### Tuning the refractive index at 589 nm of CaAg2S2 (P-3m1) by pressure

The target is a refractive index at 589 nm of 2.759 for CaAg2S2 (P-3m1), with a tolerance of 0.009. The setting varied is the pressure. Each run uses r2SCAN (shifted to the HSE03 gap) in VASP. Calculations could be carried out at 0, 5, 10 and 20 GPa and at no other settings.

The starting point is 0 GPa. It gives 2.682. Since the first setting lies at one end of the range, a result that is too low leaves only one side open. The search moves to 10 GPa. This run gives 2.802. Fitting a straight line to the last two runs points to about 6.4 GPa. We take 5 GPa as the nearest option. The result is 2.758. This is close enough to the target value of 2.759. The search therefore ends.